Question: at which pressure does the change in volume per atom of Cu3Pt (Cu3Au type) come to -5.630 %, within 0.200 %? I answer it with PET-OMAD-S calculations in UPET 0.3.1. I can only run the calculation at 3, 6, 9 and 12 GPa.

At 9 GPa the result is -4.504 %. That is above the target. I cannot yet tell the direction, so I run 3 GPa as well. Result: -1.555 %. Drawing a straight line through the last two results, I expect the target at about 11.3 GPa. At 12 GPa, the nearest setting, the result is -5.761 %. That is within the tolerance, so I stop here.